## Among films that contain lithium, a crystal with the wanted band gap

We are looking among 14 films that contain lithium for one with a band gap of 3.120 eV, to within 0.100 eV. Each candidate is calculated separately with PBE in the unnamed plane-wave code.

The following table collects the mean nearest-neighbour distance of the candidates from earlier calculations.

| candidate | crystal structure | film | mean nearest-neighbour distance (Å) |
|---|---|---|---|
| LiSiNO(100) | Pca2_1 | 5.2 Å | 1.690 |
| LiZrNbCu(010) | Pmm2 | 6.5 Å | 2.658 |
| LiTaO3(11-20) | R3c | 7.8 Å | 1.906 |
| LiInSe2(010) | Pna2_1 | 8.6 Å | 2.538 |
| LiLaTiO4(100) | P4/nmm | 3.8 Å | 1.985 |
| LiTiO2(100) | I4_1/amd | 4.1 Å | 1.955 |
| Li2AuP(0001) | P6_3/mmc | 3.9 Å | 2.476 |
| Li3PSe2S2(100) | P-42_1m | 9.2 Å | 2.259 |
| Li2GeO3(100) | Cmc2_1 | 9.7 Å | 1.809 |
| Li4CuAgSb2(11-20) | R3m | 4.6 Å | 2.636 |
| LiGaTe2(11-20) | R3m | 6.6 Å | 2.585 |
| LiAuPd(001) | – | 12 Å, Li at the surface | 2.656 |
| LiZr3Hf2(11-20) | – | 10 Å, Li at the surface | 3.064 |
| Li2MgZnAg4(10-10) | R-3m | 5.3 Å | 2.714 |

Earlier results tell us that for films that contain lithium, the band gap is mostly smaller when the mean nearest-neighbour distance is larger. That guides the choice here.

First up is LiZrNbCu(010), with a result of 0.000 eV.

The result is below the target. We move to a smaller mean nearest-neighbour distance and pick Li2GeO3(100) (1.809 Å), which gives 3.658 eV.

The linear estimate says a mean nearest-neighbour distance of about 1.934 Å. We pick LiTiO2(100), whose mean nearest-neighbour distance of 1.955 Å is the closest available, and obtain 0.000 eV.

A straight line through the last two results puts the target at a mean nearest-neighbour distance of about 1.830 Å. Of the candidates left, LiTaO3(11-20) comes nearest (1.906 Å), and it gives 3.156 eV.

This is close enough to the target of 3.120 eV, and the search ends with this crystal after four runs.